### Setting the density of states near the Fermi level of TaNbN2 (P-3m1) by share of N replaced by S

Target: a density of states near the Fermi level of 0.40 states/eV per atom for TaNbN2 (P-3m1), to within 0.02 states/eV per atom, by varying the share of N replaced by S. Calculations were done with PBEsol in CP2K 2026.2. Before the calculations, the structures were relaxed using r2SCAN. The settings open to us are limited to 0, 5.56, 12.5 and 25 %.

We started at 12.5 %, which gives 0.34 states/eV per atom.

This falls short of the target. To find the direction, a second run at 0 % was needed, and it gives 0.29 states/eV per atom.

Drawing a straight line through the last two results suggests about 27.5 %. The nearest setting we can use is 25 %, giving 0.43 states/eV per atom.

No available setting hits 0.40 states/eV per atom closely enough. It sits between the values for the neighbouring settings 12.5 % and 25 %, with 25 % the closer at 0.43 states/eV per atom. A linear estimate between the two reaches the target at about 20.8 %.